The search here runs through 12 crystals that contain magnesium, looking for a density of 4.34 g/cm³ within 0.10 g/cm³. Each candidate is calculated in turn with MACE-MPA-0, using MACE 0.3.16. Already on hand for all candidates is the mean atomic mass, given below.

```
candidate      structure  mean atomic mass (u)
La2MgCu2          P4/mbm                    86
Mg7V               Fm-3m                    28
Mg2SnPBr3         P4/mmm                    63
MgCdSi4Sn2O12         C2                    34
CaMgCuO3            Imm2                    29
MgZn2HgO4             Cm                    52
Mg6TeSe3S2            Pm                    48
MgCo2O3             P3m1                    32
MgSeO4              Cmcm                    28
Ca2Li2Mg2O5        P-3m1                    20
Mg3Si2GeP6          P31m                    32
Mg3Ni3P4           P-43m                    37
```

Among crystals that contain magnesium, a higher mean atomic mass has mostly gone together with a higher density in earlier results, and that pattern guides the search.

The first candidate is CaMgCuO3, and its density comes out as 4.19 g/cm³. Since the value is below the target, MgCo2O3 follows, its mean atomic mass of 32 u being higher. It returns 4.27 g/cm³. At 4.27 g/cm³, MgCo2O3 is close enough to 4.34 g/cm³. It took two runs.